The question is which of 8 crystals of space group Pna2_1 has a formation energy of -1.049 eV/atom, within 0.040 eV/atom. The formation energy is calculated for one candidate at a time with PBE in Quantum ESPRESSO.

Here are the values of volume per atom for the candidates, all from earlier calculations:

```
candidate  volume per atom (Å³)
LiP5                     19.384
InAlN2                   13.058
MgSiP2                   21.310
ScBN2                     9.284
ZnSiN2                   10.550
LiGaO2                   11.143
GaCuO2                   12.324
ScAlN2                   12.351
```

In earlier results for crystals of space group Pna2_1, those with a larger volume per atom have mostly had a higher formation energy as well, and this guides the choice here.

1. MgSiP2 was calculated first and gives a formation energy of -0.442 eV/atom.
2. That is too high, so the next candidate should have a volume per atom that is smaller: InAlN2, with 13.058 Å³. It gives -0.640 eV/atom.
3. As the result lies above the target, the search continues with ZnSiN2, where the volume per atom is smaller at 10.550 Å³, and obtains -0.785 eV/atom.
4. Being too high, this calls for a candidate with a volume per atom that is smaller. ScBN2, at 9.284 Å³, gives -1.143 eV/atom.

Going by the results so far and the rule that guided the search, the crystal we want should have a volume per atom somewhere between 9.284 Å³ and 10.550 Å³, but none of the candidates still untried falls in that range. The closest result came from ScBN2, at -1.143 eV/atom, so this is where the search ends after four runs.